**Finding the strain along [100] under uniaxial stress at which Al5InN6 (Cm) reached the band gap we wanted**

What we set out to find was the strain along [100] under uniaxial stress that brought the band gap of Al5InN6 (Cm) to 2.685 eV within 0.006 eV, using PBEsol+D3(BJ) calculations in SIESTA 5.4.2. All the crystal structures had been relaxed beforehand with PBEsol, and those were the structures the calculations used. Only the settings -1.5, -1, -0.5 and 0 % are admissible for the calculations.

At −1.5 %, the starting point, the calculation gave 2.705 eV. That first run, at the outermost setting, gave a value that was too high. Nothing lay past it, so we went the other way to −0.5 %, and the result was 2.641 eV. Going by a straight line through the two latest results, the target sat at roughly −1.19 %. The closest setting on offer was −1 %, which came out at 2.673 eV. We ran out of settings without a match. The neighbouring settings −1.5 % and −1 % bracketed 2.685 eV, yet both results missed the tolerance. Of the two, −1 % came closest, at 2.673 eV. Drawing a straight line between them put the target at roughly −1.19 %.